At what pressure does the product of resistivity and mean free path of ZrRu (CsCl type) reach 14.80 ×10⁻¹⁶ Ω m², within 0.10 ×10⁻¹⁶ Ω m²? Calculations with PBE in GPAW answer the question. The calculations could be run only at 0, 3, 6 and 12 GPa.

We start at 0 GPa. The result is 17.11 ×10⁻¹⁶ Ω m². The first run sat at one end of the range of settings, and its result came out too high. That leaves settings on one side only. The next run, at 3 GPa, gives 16.39 ×10⁻¹⁶ Ω m². Drawing a straight line through the last two results points to about 9.6 GPa. The closest setting we can use is 12 GPa. It gives 14.76 ×10⁻¹⁶ Ω m². This meets the target closely enough, and the search ends.